### Identifying a crystal with a chosen formation energy among crystals of space group P4/mmm

The formation energy is to be calculated, candidate by candidate, for 9 crystals of space group P4/mmm until one matches -0.4683 eV/atom within 0.0600 eV/atom. All runs use r2SCAN in GPAW. Earlier calculations give the mean nearest-neighbour distance of each candidate:

```
candidate    mean nearest-neighbour distance (Å)
LaYN2                                     2.5576
TiNb4Ru5                                  2.7149
TiTa4Ru5                                  2.7085
BaCaTi2O6                                 2.1080
NbAlC2                                    2.1897
GaH2F                                     1.7745
Al4CuRh                                   2.5320
BiSb                                      3.1709
Cd2Sn2TeSe3                               2.9567
```

Among crystals of space group P4/mmm, previous calculations indicate that those with a larger mean nearest-neighbour distance tend to have a higher formation energy. The search uses this trend.

The first candidate is BaCaTi2O6, with a formation energy of -3.3618 eV/atom.

The value is too low. Next comes BiSb, with a larger mean nearest-neighbour distance of 3.1709 Å, giving 0.0825 eV/atom.

Linear estimation gives a mean nearest-neighbour distance of about 3.0009 Å for the target. Among the candidates left, Cd2Sn2TeSe3 lies nearest at 2.9567 Å, and its result is -0.4490 eV/atom.

With the target of -0.4683 eV/atom met, this crystal is the one sought, found after three runs.